We searched for the thickness of a film with (11-20) faces at which MgTe (wurtzite) had an electron affinity of 3.530 eV, allowing a deviation of 0.020 eV. All runs used LDA in GPAW with local orbitals. The structures used here came from an earlier relaxation with PBE. We restricted ourselves to 4.6, 6.9, 9.2 and 11.5 Å, because no calculations could be carried out at any other setting.

Our first run was at 9.2 Å. It gave 3.662 eV.

That was too high. To learn which way the value changed, we ran a second calculation at 6.9 Å, which gave 3.532 eV. This met the target of 3.530 eV within the tolerance, so we stopped.